### Finding the biaxial strain in the (0001) plane that gives CsCuBr3 (P6_3/mmc) a chosen volume per atom

Here is our question. At which biaxial strain in the (0001) plane does the volume per atom of CsCuBr3 (P6_3/mmc) reach 29.320 Å³, within 0.090 Å³? We answer it with PBEsol calculations in VASP. Only the following settings can be chosen for a run: 0, +1.2, +2.4 and +3.6 %.

First we try 0 %. We obtain 28.738 Å³. The current value is too low. Here the physics helps, since stretching a crystal usually gives it more volume. The next setting is therefore +1.2 %. It gives 29.319 Å³. This result is within the tolerance. No more runs are needed.